Which of 11 crystals that contain tin has a phonon-limited resistivity at 300 K of 32.01 μΩ cm, within 0.60 μΩ cm? Candidates were calculated one at a time with PBEsol in the unnamed plane-wave code. Each candidate's Drude plasma energy, known from previous calculations, is shown in the table below.

| candidate | structure | Drude plasma energy (eV) |
|---|---|---|
| InAuSn | half-Heusler | 6.68 |
| AuSn | P2_1/m | 8.21 |
| Ag3Sn | Cu3Au type | 8.00 |
| SnAs | I4mm | 7.23 |
| CuAgSn | half-Heusler | 8.32 |
| Au5Sn | C2 | 6.44 |
| AuSnSb | Pmn2_1 | 4.83 |
| La3SnO | Pm-3m | 4.80 |
| Cu2Sn | P4/nmm | 8.09 |
| AuSn | NiAs type | 7.39 |
| Cu4PdSn | F-43m | 5.98 |

Previous results for crystals that contain tin indicated that the phonon-limited resistivity at 300 K mostly fell as the Drude plasma energy rose, those with a higher Drude plasma energy having a lower phonon-limited resistivity at 300 K. The search followed this.

First, Ag3Sn was calculated: 7.19 μΩ cm. Since the value fell short of the target, La3SnO, with its lower Drude plasma energy of 4.80 eV, was taken next, giving 31.68 μΩ cm. This crystal met the target within the tolerance, so the search ended here.